Question: at which pressure does the density of NbAlRu2 (Heusler) reach 9.053 g/cm³, within 0.009 g/cm³? I answer it with PET-OMat-S calculations in UPET 0.3.1. The settings available to me are 0, 1.5, 3 and 4.5 GPa, and no others.

Starting point: 0 GPa, giving 8.988 g/cm³. The value so far is too low. Since pressure raises the density, I moved to 3 GPa, which gives 9.105 g/cm³. Taking the last two points as a straight line puts the target at roughly 1.7 GPa, so I go to 1.5 GPa, the nearest setting. It gives 9.047 g/cm³. That is inside the tolerance, and I need no further runs.